**Finding the right biaxial strain in the (0001) plane for the band gap of ScIn3O6 (R3)**

This search looks for the biaxial strain in the (0001) plane that gives ScIn3O6 (R3) a band gap of 1.94 eV, within 0.01 eV. Each run is a calculation with PBE in SIESTA. Runs were possible at a fixed set of values, namely -2.25, -1.5, -0.75 and 0 %.

We start at -1.5 %. The result is 1.92 eV. The value is too low. One run cannot tell us the direction, so we try -0.75 % next. The result is 1.88 eV.

That step moved away from the target. The next run goes to the other side, at -2.25 %. The result is 1.95 eV. The value falls within the tolerance. With three runs, the search is complete.

The table that follows sums up the runs, from first to last.

| strain (%) | band gap (eV) |
|---|---|
| -1.5 | 1.92 |
| -0.75 | 1.88 |
| -2.25 | 1.95 |